The question addressed here is which of 12 crystals with the rock-salt structure reaches a lattice parameter a of 4.2626 Å, with a tolerance of 0.0700 Å. It is answered by calculating the lattice parameter a with BLYP+D3(BJ) in VASP 6.6.1, candidate by candidate.

The table below gives the known mean atomic mass for every candidate.

```
candidate  mean atomic mass (u)
NiO                       37.35
TiC                       29.94
NaCl                      29.22
TiH                       24.44
CdS                       72.23
ZrC                       51.62
HgTe                     164.09
InAs                      94.87
AlN                       20.49
CdSe                      95.69
CdO                       64.20
ZrB                       51.02
```

Previous results for crystals with the rock-salt structure suggest that the lattice parameter a is mostly larger when the mean atomic mass is higher, and the candidates are chosen accordingly.

InAs is taken as the starting candidate, and its lattice parameter a is found to be 5.7104 Å. With the value too high, AlN is chosen next for its lower mean atomic mass of 20.49 u. The calculation returns 4.0171 Å. From the last two results, a linear estimate suggests a mean atomic mass of about 31.27 u. The nearest candidate still available is TiC, with a mean atomic mass of 29.94 u. It returns 4.2863 Å. The result is within the tolerance, and the search ends with this crystal.